### Selecting from crystals of 5 elements by effective electron mass

Which of 12 crystals of 5 elements reaches an effective electron mass of 0.33 mₑ, within 0.02 mₑ? We answer this with r2SCAN in VASP 6.6.1, calculating one candidate at a time.

The following table lists the band gap for each candidate, taken from earlier calculations.

| candidate | structure | band gap (eV) |
|---|---|---|
| Mg2ZnCd3Te2Se4 | Cm | 1.3 |
| Ba2SrZr2SnO9 | Cmmm | 4.2 |
| Na2HgSnSe3S | Cm | 0.8 |
| Hf2TiSnPb4O12 | I4mm | 2.9 |
| MgZnIn2Si2N6 | P1 | 2.3 |
| GaInCd4Ag2Se8 | Amm2 | 0.7 |
| BaSrCa2Sb2O | I4mm | 1.0 |
| SrCaZrTiO6 | F-43m | 2.9 |
| Hf4SiGeSn2O16 | P-4m2 | 3.9 |
| KBaHfNbO6 | F-43m | 2.9 |
| KCdGeO3F | P-6m2 | 1.5 |
| HfIn4Si2GeO14 | Cm | 3.1 |

The search draws on a trend from earlier results: crystals of 5 elements with a larger band gap mostly have a larger effective electron mass. We start with MgZnIn2Si2N6, whose effective electron mass comes out as 0.27 mₑ. Since the value is too low, we move to a larger band gap and calculate Hf2TiSnPb4O12 (2.9 eV), which yields 0.32 mₑ. The result falls within the tolerance of the target, so this crystal is the one sought, found after two runs.